Below, the pressure is varied for PtS (P4_2/mmc) until its longitudinal speed of sound lies within 0.010 km/s of 4.560 km/s. The calculations were done in Quantum ESPRESSO 7.5 with PBEsol. Keep in mind that runs exist for 0, 3, 6 and 12 GPa only.

At 0 GPa, the first run gives 4.347 km/s. With the first run at the edge of the range and its value too low, there is just one direction left. We continue with 6 GPa and obtain 4.478 km/s. A straight line through the last two runs reaches the target at about 9.8 GPa. The nearest setting available is 12 GPa, which gives 4.556 km/s. Since this is within the tolerance, the search is complete.